## Tuning the volume per atom of V2MnO6 (C2/m) through the pressure

At which pressure does the volume per atom of V2MnO6 (C2/m) come to 13.72 Å³, within 0.20 Å³? This question is answered here with PBE calculations in VASP. Only the settings 0, 4, 8, 12 and 16 GPa were available for the runs.

I started with a run at 8 GPa, which gives 10.58 Å³. It is known that pressure lowers the volume per atom. As the current value was too low, this pointed towards 0 GPa, and that run returned 13.65 Å³. Since this result lies within the tolerance, the search was complete after two runs.